At what share of Pd replaced by Ru does Pd (fcc) have a longitudinal speed of sound of 5.474 km/s, to within 0.100 km/s? I find out with calculations in VASP 6.6.1, using PBEsol. For this question I am restricted to runs at 0, 25, 50, 75 and 100 %.

A first calculation at 75 % yields 6.615 km/s. Too high. To find the direction I need a second point, and at 100 % I obtain 7.015 km/s.

On a straight line through the last two runs the target lies at about 4 %, so I go to 0 %, the nearest setting on offer. It gives 4.741 km/s. From the last two runs, a straight line points to about 32 %. At 25 %, the nearest available setting, the result is 5.486 km/s. This result lies close enough to 5.474 km/s, and the search ends after four runs.